The question is which of 12 crystals that contain calcium has a band gap of 0.78 eV, within 0.10 eV. It is answered by calculating the band gap of the candidates one by one, with SCAN in GPAW. The table below gives the mean nearest-neighbour distance for each candidate, as obtained in earlier calculations.

```
candidate      structure  mean nearest-neighbour distance (Å)
CaF2            fluorite                               2.3497
Ca2Si       antifluorite                               3.0963
Ca3ZnO4             Imm2                               2.1608
CaMgSe2           P4/mmm                               2.8643
Ca2Zn2SeS3          P3m1                               2.4865
CaCdAsI            P-6m2                               2.9180
CaTaNO2           P4/mmm                               2.1522
CaPb              P4/mmm                               3.3710
CaS            rock salt                               2.8449
CaZrIn3Sn3          P4mm                               3.1766
CaIn           CsCl type                               3.3114
Ca3ZnO4            Pm-3m                               2.3418
```

The choice of candidates can be guided by earlier results for crystals that contain calcium. In those, the band gap was mostly smaller when the mean nearest-neighbour distance was larger. The first candidate is CaIn, for which a band gap of 0.00 eV is obtained. The value is too low. The next candidate is therefore CaZrIn3Sn3, whose mean nearest-neighbour distance of 3.1766 Å is smaller, and 0.00 eV is found for it. This result is too low, so a crystal with a smaller mean nearest-neighbour distance is chosen next: Ca2Si, whose mean nearest-neighbour distance is 3.0963 Å. It gives 0.79 eV. A value of 0.79 eV is found for Ca2Si, which is close enough to 0.78 eV. The search ends here, after three runs.